Sought here is the share of Ga replaced by Al that gives GaN (zinc blende) a transverse speed of sound of 4.25 km/s within 0.10 km/s. The values come from r2SCAN in VASP. Runs are possible only at 0, 25, 50, 75 and 100 %.

With 75 % as the starting point, the value is 5.56 km/s. One point cannot show which way lowers the value, so a second run is made at 25 %: 4.61 km/s.

A straight line through the last two runs reaches the target at about 6 %. The nearest available setting, 0 %, gives 4.27 km/s. The target of 4.25 km/s is met within the tolerance, and the search is complete after three runs.

All runs described above are listed below in the order in which they were made.

```
share replaced (%)	transverse speed of sound (km/s)
75	5.56
25	4.61
0	4.27
```